At which strain along [100] under uniaxial stress does the band gap of InAlN2 (P-4m2) reach 1.01 eV, within 0.01 eV? We answer this with PBEsol calculations in the unnamed code. The calculations can be set up for the following settings and no others: 0, +1, +2 and +3 %.

The search begins at 0 %, with a result of 1.11 eV. The first result, taken at an end of the range, was too high. This leaves only one direction open. Running with +1 % gives 1.08 eV. Fitting a straight line to the last two results puts the target near +3.3 %. The run at +3 %, the nearest setting, gives 1.01 eV. The result lies within the tolerance, and the target of 1.01 eV is met after three runs.